Which of 10 crystals that contain selenium has a maximum zone-centre phonon frequency without LO shift of 251 cm⁻¹, within 8 cm⁻¹? The maximum zone-centre phonon frequency without LO shift is calculated with PBE in VASP 6.6.1, one candidate at a time. Known mean atomic mass of each candidate:

| candidate | structure | mean atomic mass (u) |
|---|---|---|
| BeSe | wurtzite | 44.0 |
| RbCd2AsSe | I-4m2 | 92.8 |
| Cu4SeS | Amm2 | 60.9 |
| Pb3SeS2 | I4/mmm | 127.4 |
| CaZnSe2 | P3m1 | 65.8 |
| Zn5Te2SeS2 | Imm2 | 72.5 |
| ZnAl2Se4 | I-4 | 62.2 |
| CdPbTeSe | Pmm2 | 131.5 |
| LaZnSbSe | P4/nmm | 101.3 |
| LiPSe2 | P4/mmm | 49.0 |

Among crystals that contain selenium, a higher mean atomic mass has mostly gone with a lower maximum zone-centre phonon frequency without LO shift in earlier results, and the choice follows this. The first run, for LaZnSbSe, gives 174 cm⁻¹. The result is too low. Zn5Te2SeS2, with the lower mean atomic mass of 72.5 u, follows and gives 281 cm⁻¹. Too high, hence RbCd2AsSe, with mean atomic mass 92.8 u, which is higher. It gives 185 cm⁻¹. Result: none found. The results so far and the search rule place the wanted mean atomic mass between 72.5 u and 92.8 u, but no untried candidate lies in that range. Closest: Zn5Te2SeS2, with 281 cm⁻¹.